## Controlling the density of Ge3SnSe2S2 (Pm) through the share of Ge replaced by Pb

Which share of Ge replaced by Pb brings the density of Ge3SnSe2S2 (Pm) to 7.18 g/cm³, within 0.20 g/cm³, was established by successive PBEsol calculations with VASP. Only the settings 0, 33.3, 66.7 and 100 % can be examined, as the runs are restricted to these values.

The value obtained at 33.3 %, the starting point, is 6.05 g/cm³. This is too low, and a single run does not show in which direction to move, so a second calculation is made at 100 %. It gives 7.47 g/cm³.

The results at 33.3 % and 100 % bracket the target. A run at 66.7 %, which lies between them, gives 6.72 g/cm³. The neighbouring settings 66.7 % and 100 % enclose the target of 7.18 g/cm³, yet both results miss it by more than the tolerance. The best available choice is therefore 100 %, which gives 7.47 g/cm³. A straight line between the two results meets the target near 87 %.

The complete series of runs, in the order in which it was carried out, is given in the following table.

```
share replaced (%),density (g/cm³)
33.3,6.05
100,7.47
66.7,6.72
```